Question: at what strain along [110] under uniaxial stress does the mean nearest-neighbour distance of Pt (fcc) reach 2.738 Å, within 0.003 Å? I answered this with PET-OMat-S calculations in UPET 0.3.1. There are no runs outside -2.4, -1.6, -0.8 and 0 %, so intermediate settings cannot be checked.

Starting at 0 % gives 2.806 Å. Current result: too high. Stretching a crystal usually moves its atoms apart, so the correction points one way, and -1.6 % is the next run. It gives 2.761 Å. From a linear estimate the target lies at about -2.42 %, so next is -2.4 %, the closest available. It gives 2.739 Å. This meets the target within the tolerance. Total: three runs.